I have 14 crystals that contain lithium to choose from and want one with a density of 7.514 g/cm³, within 0.200 g/cm³. The density is calculated with LDA in GPAW, candidate by candidate.

The table below gives the mean atomic mass of each candidate, which is known in advance.

| candidate | structure | mean atomic mass (u) |
|---|---|---|
| LiPbBi | half-Heusler | 141.04 |
| Li2H | CdI2 type | 4.96 |
| NaLiS | P4/nmm | 20.66 |
| Li2NiH4 | I4/mmm | 10.94 |
| LiGa2Pd | Heusler | 63.20 |
| LiNbO3 | P4mm | 29.57 |
| LiGaGe | half-Heusler | 49.76 |
| LiInGe | half-Heusler | 64.80 |
| LiNbO3 | cubic perovskite | 29.57 |
| LiZnAl | P4mm | 33.10 |
| BaLiP | P-6m2 | 58.41 |
| Li7Cu2N3 | R-3m | 18.14 |
| Li4TiNb3 | Im-3m | 44.29 |
| LiAlGe | half-Heusler | 35.52 |

Earlier results for crystals that contain lithium show that those with a higher mean atomic mass mostly have a higher density. I use this to guide my choice.

My first calculation is for Li7Cu2N3, and it gives 2.912 g/cm³. The value falls short of the target, so I move to LiInGe, whose mean atomic mass of 64.80 u is higher. The calculation gives 5.385 g/cm³. That is too low, so I turn to a crystal with a higher mean atomic mass: LiPbBi, whose mean atomic mass is 141.04 u. It gives 7.499 g/cm³. With this crystal I have found the one with 7.514 g/cm³, after three runs in all.